Using the unnamed code with LDA+U, I went through 10 crystals of three elements one at a time to find one with a maximum zone-centre phonon frequency without LO shift of 848.5 cm⁻¹, within 9.0 cm⁻¹. The table lists the volume per atom of each candidate, known from previous calculations.

```
candidate  structure  volume per atom (Å³)
YCuO2       P6_3/mmc                  14.7
ZnSnO3           R32                  11.1
SnSiO4          Cmmm                   9.7
YAgO2       P6_3/mmc                  15.7
ZrSiO4          Cmmm                  10.0
ZrGeO4         P-4m2                  10.2
TiSiO4          Cmmm                   8.9
LiYO2       P6_3/mmc                  14.4
YAuO2       P6_3/mmc                  15.7
SiGeO4          Cmmm                   8.4
```

Guide for the choice: in earlier results for crystals of three elements, those with a larger volume per atom mostly have a lower maximum zone-centre phonon frequency without LO shift.

The first run is for YCuO2: 737.0 cm⁻¹. Too low. Going to a smaller volume per atom, I picked ZnSnO3 (11.1 Å³), which gives 666.3 cm⁻¹. Against the rule of thumb, ZnSnO3 moved away from the target. Volume per atom is a guide, not the whole story. Since the result was below the target, I moved to a smaller volume per atom and took SiGeO4 (8.4 Å³). This gave 893.8 cm⁻¹. A straight line through the last two results puts the target at a volume per atom of about 8.9 Å³. Among the remaining candidates, TiSiO4 comes nearest, at 8.9 Å³. It gives 871.6 cm⁻¹. The last two results, joined by a straight line, point to a volume per atom of about 9.4 Å³. Among the candidates left, SnSiO4 is nearest, with 9.7 Å³, and gives 848.1 cm⁻¹. That is the one. Finished after five runs.